# Search over biaxial strain in the (0001) plane for a prescribed mean nearest-neighbour distance in Co5CuAg2 (P3m1)

The aim is to find the biaxial strain in the (0001) plane at which the mean nearest-neighbour distance of Co5CuAg2 (P3m1) equals 2.5484 Å to within 0.0010 Å. Calculations were performed with EAM in LAMMPS. Within this data set, the setting takes the values -2.25, -1.5, -0.75 and 0 % only.

The first run, at 0 %, gives 2.5504 Å.
Because stretching a crystal usually moves its atoms apart and the present value is too high, setting -0.75 % was taken next. It gave 2.5448 Å.
Between the adjacent settings -0.75 % and 0 % the result passes the target of 2.5484 Å, but at neither setting is it within the tolerance. The best available setting is 0 % (2.5504 Å). Interpolating linearly gives approximately -0.27 %.